We sought the biaxial strain in the (001) plane at which the mean nearest-neighbour distance of Hf3Ti2Nb2C7 (Imm2) reached 2.256 Å to within 0.001 Å, using MACE-MPA-0 calculations in MACE. The available runs covered -0.75, 0, +0.75 and +1.5 % and no other settings.

We started at 0 %, which gave 2.241 Å.

Because stretching a crystal usually moves its atoms apart, and the value so far was too low, we moved to +0.75 %. It gave 2.249 Å.

A linear estimate from the last two runs put the target near +1.41 %, so we ran at +1.5 %, the closest setting available. It gave 2.256 Å.

This was within the tolerance, and the search ended after three runs.